Using HSE06 in VASP, we calculate the volume per atom of 10 crystals that contain arsenic one by one until a value of 12.9 Å³, within 0.5 Å³, is found. The mean atomic mass, known beforehand for all candidates, is given in the table below.

```
candidate    structure  mean atomic mass (u)
CdSiSbAs    I2_12_12_1                    84
InAsO3             R3m                    48
Ga2CdGeAs4       I-42m                    78
Al4GaAs3P2       I-4m2                    46
MgGeSbAs    I2_12_12_1                    73
Al2AgAsSe2       I-4m2                    66
Ca8Bi3AsO2        Amm2                    75
GaAsO3             R3m                    39
Be2SiSnAs4         I-4                    58
CaSiAs2          I-42d                    55
```

Earlier results for crystals that contain arsenic link a higher mean atomic mass to a larger volume per atom in most cases, and the candidates are chosen accordingly.

As the first candidate, Ca8Bi3AsO2 has a volume per atom of 25.8 Å³. Since the result exceeds the target, the next candidate has a lower mean atomic mass. This is GaAsO3 (39 u), which gives 12.6 Å³. This matches the target of 12.9 Å³, so the search ends with this crystal.